Films with (10-10) faces that contain arsenic screened for a target ionisation energy

The question is this. Which of 8 films with (10-10) faces that contain arsenic has an ionisation energy of 5.3 eV, within 0.1 eV? The ionisation energy is calculated for one candidate at a time, with HSE06@PBE in GPAW 26.7.0. Before these calculations, all structures were relaxed with LDA.

Earlier calculations give the band gap for every candidate. The following table lists them.

| candidate | crystal structure | film | band gap (eV) |
|---|---|---|---|
| B6AsP2N3(10-10) | P31m | 13.0 Å | 0.679 |
| Al4As3N(10-10) | – | 14 Å, N at the surface | 1.705 |
| GaAs(10-10) | wurtzite | 6.9 Å | 1.762 |
| AlAs(10-10) | – | 14 Å, As at the surface | 2.145 |
| Ga3As2P(10-10) | – | 10 Å, P at the surface | 1.946 |
| Al4As3P(10-10) | – | 14 Å, P at the surface | 2.261 |
| Ga3As2N(10-10) | – | 10 Å, N at the surface | 0.606 |
| Al4SbAs3(10-10) | – | 14 Å, Sb at the surface | 1.262 |

The choice is guided by a trend. For films with (10-10) faces that contain arsenic, those with a larger band gap mostly show a higher ionisation energy.

The search starts with B6AsP2N3(10-10), which gives 4.3 eV.

This is too low. The next candidate should have a larger band gap. We take Ga3As2P(10-10), with a band gap of 1.946 eV. It gives 5.6 eV.

A straight line through the last two results puts the target at a band gap of about 1.654 eV. Of the remaining candidates, Al4As3N(10-10) comes nearest, at 1.705 eV. It gives 5.1 eV.

The last two results define a straight line. It reaches the target at a band gap of about 1.801 eV. Among those left, GaAs(10-10) is closest, at 1.762 eV, and gives 5.3 eV.

The search is complete after four runs. This is the crystal sought.